A scan over the biaxial strain in the (001) plane to reach a wanted Fermi velocity for NbGe2 (I4/mmm)

Using FLEUR MaX-R8.1 with PBEsol, we search for the biaxial strain in the (001) plane at which NbGe2 (I4/mmm) has a Fermi velocity of 6.901 ×10⁵ m/s, to within 0.020 ×10⁵ m/s. Before these calculations, all structures had been relaxed with r2SCAN. Runs can be done at -1.5, -0.75, 0, +0.75 and +1.5 %, but not at any setting in between or beyond.

A first calculation at 0 % yields 6.820 ×10⁵ m/s. We are below the target, and with only one run we cannot say which way to go. Trying -0.75 % gives 6.894 ×10⁵ m/s. This result is close enough, so no further runs are needed.